Sought: the share of Cd replaced by Mn at which the lattice parameter c of CdS (wurtzite) reaches 6.609 Å, within 0.006 Å. This is answered by calculations with LDA in VASP 6.6.1. Calculations are possible at 0, 5.56, 12.5 and 25 % and at no other setting.

The search begins at 0 %, which gives 6.662 Å. The result from the first run, made at one end of the settings, is too high. The search is thus confined to one side, and 5.56 % follows. The value obtained is 6.638 Å. A straight line through the last two runs reaches the target at about 12.3 %. The nearest available setting, 12.5 %, gives 6.610 Å. This is close enough to the target. The search was completed in three runs.